Among 11 crystals that contain magnesium, a crystal is sought whose band gap is 3.48 eV ± 0.20 eV. Candidates are calculated one by one with PBEsol in Quantum ESPRESSO. Values of formation energy for the candidates, from earlier calculations:

```json
[
  {"candidate": "MgS", "structure": "rock salt", "formation energy (eV/atom)": -1.497},
  {"candidate": "MgSe", "structure": "zinc blende", "formation energy (eV/atom)": -1.210},
  {"candidate": "Mg2HgPt", "structure": "P6_3/mmc", "formation energy (eV/atom)": -0.416},
  {"candidate": "Ca3MgOF6", "structure": "Pmn2_1", "formation energy (eV/atom)": -3.645},
  {"candidate": "Mg5PbSe4S2", "structure": "Cm", "formation energy (eV/atom)": -1.093},
  {"candidate": "MgHgTe2", "structure": "P6_3mc", "formation energy (eV/atom)": -0.460},
  {"candidate": "MgCd3Te2Se2", "structure": "Pm", "formation energy (eV/atom)": -0.570},
  {"candidate": "MgZnCd2F8", "structure": "Immm", "formation energy (eV/atom)": -2.508},
  {"candidate": "Mg3Te2S", "structure": "P3m1", "formation energy (eV/atom)": -0.967},
  {"candidate": "LiMg2Cd3O8", "structure": "R3m", "formation energy (eV/atom)": -1.112},
  {"candidate": "Mg2HfTiO6", "structure": "R3", "formation energy (eV/atom)": -3.139}
]
```

In earlier results for crystals that contain magnesium, the band gap mostly falls as the formation energy rises: a higher formation energy goes with a smaller band gap. The candidates are chosen accordingly.

The first run, on Mg2HgPt, yields 0.00 eV.

Too low. Next: MgZnCd2F8, with a lower formation energy (-2.508 eV/atom). Result: 3.35 eV.

This is the crystal sought. The search is complete after two runs.